# Choosing the pressure that gives TlAuPd2 (P4_2/mmc) its target mean nearest-neighbour distance

Find the pressure that brings the mean nearest-neighbour distance of TlAuPd2 (P4_2/mmc) to 2.8301 Å within 0.0020 Å. Calculations use r2SCAN in VASP. The runs are restricted to 0, 2, 4 and 6 GPa, and no other settings are available.

At 2 GPa the result is 2.8168 Å.
So far the result is too low, and pressure usually brings the atoms closer together. This points to 0 GPa, where we obtain 2.8298 Å.
This falls within the tolerance, which ends the search.